Target: volume per atom of SrSc2SnO6 (R32) at 12.6 Å³ ± 0.1 Å³. Variable: pressure. Method PET-MAD-S 1.6, program UPET. Runs are available only at 0, 4, 8 and 12 GPa.

The first calculation, at 12 GPa, gives 11.9 Å³. 8 GPa was chosen next because pressure lowers the volume per atom and the value so far is too low. It gives 12.2 Å³. A line through the last two results gives about 2.7 GPa. Nearest setting is 4 GPa, result 12.5 Å³. 4 GPa gives 12.5 Å³, which meets the target of 12.6 Å³. Three runs in total.